**Finding the pressure that gives MgSc2O4 (R3m) a chosen lattice parameter c**

The question is at which pressure the lattice parameter c of MgSc2O4 (R3m) reaches 25.895 Å, within 0.040 Å. Calculations with SevenNet-l3i5 in SevenNet answer it. The available runs are limited to 0, 2.5, 5 and 10 GPa.

The first run, at 0 GPa, gives 26.130 Å.

The result so far is too high. Since pressure usually shortens the lattice parameters, the next setting is 2.5 GPa. It gives 25.899 Å.

That is within the tolerance, so no further run is needed.